The aim was to find the share of Cl replaced by I at which the lattice parameter a of Cr2Br3Cl3 (single layer) came to 6.25 Å, within 0.03 Å. The runs used PBE in GPAW 26.7.0. Only a fixed set of settings was available for the simulations: 0, 33.3, 66.7 and 100 %.

The search began at 100 %, which gave 6.75 Å. The first run had used the setting at one end of the range, and its value came out too high. That left only settings on one side, so the next run used 66.7 %, which gave 6.59 Å.

Since the last step had not gone far enough, a run at 33.3 % followed. It gave 6.46 Å. That step went the right way but not far enough, so the next run was at 0 %, further on. It gave 6.25 Å. That was close enough to 6.25 Å, and the search ended after four runs.